## WMoS4 (P-6m2): setting the density by varying the biaxial strain in the (0001) plane

A density of 6.474 g/cm³, within 0.020 g/cm³, is targeted for WMoS4 (P-6m2) by varying the biaxial strain in the (0001) plane. All runs were made in GPAW with LDA. It should be kept in mind that calculations are possible at 0, +1.5, +3 and +4.5 % and at no other settings.

The initial run was done at 0 % and yields 6.638 g/cm³. The value so far is too high. Since stretching a crystal usually lowers its density, the next run uses +3 %, which gives 6.334 g/cm³.

From a straight line through the two most recent results, the target should be met near +1.6 %. The run was made at +1.5 %, the nearest possible setting, giving 6.484 g/cm³. With this, the tolerance is satisfied and the search was stopped.